Target: a change in volume per atom of −4.1 % within 0.2 %, among 10 boron-doped crystals. Each candidate is calculated in turn with GFN1-xTB in tblite 0.8.0.

Earlier calculations give the distance to the site's neighbours of each candidate:

| candidate | crystal structure | defect | mean distance to neighbours (Å) |
|---|---|---|---|
| Si3Ge6Sn | Cm | B-doped, cell of 30 atoms | 2.158 |
| Ge | P4_32_12 | B-doped, cell of 24 atoms | 2.222 |
| TiC | rock salt | B-doped, cell of 54 atoms | 2.180 |
| C | Fmmm | B-doped, cell of 48 atoms | 1.492 |
| Ge2Sn | P3m1 | B-doped, cell of 24 atoms | 2.254 |
| SiGeSn | P3m1 | B-doped, cell of 36 atoms | 2.219 |
| GaAs | zinc blende | B-doped, cell of 32 atoms | 2.168 |
| Si3Ge2C | P3m1 | B-doped, +2.25% biaxial strain in the (0001) plane, cell of 24 atoms | 2.031 |
| Si2Ge7Sn | R3m | B-doped, cell of 30 atoms | 2.232 |
| Si5SnC6 | R3 | B-doped, cell of 24 atoms | 2.029 |

For boron-doped crystals, earlier results link a larger distance to the site's neighbours mostly to a smaller change in volume per atom. The choice of candidates follows this. Starting with B-doped Ge: change in volume per atom −3.5 %. Above the target, so a larger distance to the site's neighbours is tried next. B-doped Ge2Sn, at 2.254 Å, gives −4.0 %. Match found after two runs: this crystal meets −4.1 % within tolerance.